Which of 9 films that contain zirconium has an electron affinity of 2.947 eV, within 0.080 eV? Calculations with LDA in CP2K 2026.2, one candidate at a time, can find out. The structures themselves come from an earlier relaxation with PBEsol. Each candidate's band gap has been calculated before, and the values are listed below.

```
candidate           crystal structure                     film  band gap (eV)
ZrSe2(100)                     P2_1/c                   12.8 Å            0.3
ZrSO(001)                       P2_13                    8.5 Å            1.9
ZrO2(100)                    P4_2/nmc                    7.2 Å            3.4
Zr3Se2O4(100)                       –   8 Å, Se at the surface            0.5
ZrGeTe4(110)                   Cmc2_1                    7.7 Å            0.5
ZrTiO4(100)                      C2/m                   18.2 Å            3.2
Zr2Ge4SeO11(10-11)                  –  12 Å, Se at the surface            2.1
CaZrS3(010)                      Pnma                    7.4 Å            1.3
ZrSiC2(11-20)                     R3m                    8.2 Å            0.7
```

Previous results offer a hint for films that contain zirconium: where the band gap is larger, the electron affinity is mostly smaller. First up is ZrGeTe4(110), with a result of 4.436 eV. Too high, then. Next is Zr2Ge4SeO11(10-11), whose band gap of 2.1 eV is larger, and it yields 4.032 eV. Above the target, then. Next in line is ZrO2(100), chosen for its larger band gap of 3.4 eV, and it gives 2.948 eV. That matches the target of 2.947 eV, so this crystal is the one sought.